To locate the biaxial strain in the (001) plane giving an in-plane stress of -2.042 GPa (within 0.400 GPa) for Na2CoSnO4 (C2/m), a series of PET-OMat-S calculations was run in UPET. The grid of settings comprised -2, -1, +1 and +2 % only.

Starting at +2 %, we obtained 3.527 GPa. The run so far had given a value that was too high. The next setting, +1 %, was taken on the side indicated because more stretching needs more tensile stress. It yielded 1.862 GPa. According to a linear estimate based on the last two runs, the target lay at about -1.3 %. The next run was therefore made at -1 %, giving -1.977 GPa. The target was met at -1 %, where the calculation gave -1.977 GPa.

Each calculation reported in this section appears in the table below, in the order in which it was run.

| strain (%) | in-plane stress (GPa) |
|---|---|
| 2 | 3.527 |
| 1 | 1.862 |
| -1 | -1.977 |